The question addressed here is which of 10 films that contain cadmium reaches a surface energy of 1.523 J/m², with a tolerance of 0.020 J/m². It is answered by calculating the surface energy with r2SCAN in GPAW, candidate by candidate.

Earlier calculations provide the mean nearest-neighbour distance for every candidate, as given in the following table.

```
candidate	crystal structure	film	mean nearest-neighbour distance (Å)
BaCdAsF(100)	P4/nmm	8.8 Å	2.62
CdHgTeS(11-20)	P3m1	6.6 Å	2.56
CdGeP2(110)	I-42d	8.1 Å	2.36
CdF2(111)	fluorite	9.3 Å	2.33
CdPbSeS(11-20)	P3m1	8.1 Å	2.62
Tl2CdGeTe4(100)	I-42m	8.3 Å	2.84
ZnCd2TeSe2(11-20)	P3m1	6.6 Å	2.54
Cd2HgTeS2(11-20)	P3m1	8.6 Å	2.54
CdO(110)	rock salt	8.3 Å	2.29
Cd3Se2S(100)	I-4m2	6.5 Å	2.55
```

Earlier results for films that contain cadmium show that those with a larger mean nearest-neighbour distance mostly have a lower surface energy. This trend guides the choice of the next candidate. BaCdAsF(100) is taken as the starting candidate, and its surface energy is found to be 0.675 J/m². Too low. The search turns to CdO(110), whose mean nearest-neighbour distance of 2.29 Å is smaller, and finds 1.511 J/m². The deviation from the target is within the tolerance, which identifies this crystal as the one sought.